For Co3NiSi8 (R-3m), the pressure giving a lattice parameter a of 3.7062 Å, to within 0.0100 Å, was sought through a series of calculations with PBE in CP2K. Calculations could be carried out only at 0, 5, 10 and 20 GPa.

The run at 0 GPa came first and gave 3.7953 Å.

It was known that pressure usually shortens the lattice parameters. As the value was too high, 5 GPa was chosen next, and it gave 3.7609 Å.

A straight line through the last two runs reached the target at about 13.0 GPa. The nearest available setting, 10 GPa, gave 3.7304 Å.

The result had moved toward the target without reaching it, so 20 GPa, further in the same direction, was tried next and gave 3.6785 Å.

Neither 10 GPa nor 20 GPa gave a result within the tolerance, although the two settings were neighbours and their results enclosed the target of 3.7062 Å. Of the two, 10 GPa was closer, with 3.7304 Å. The target would have been reached at about 14.7 GPa on a straight line between them.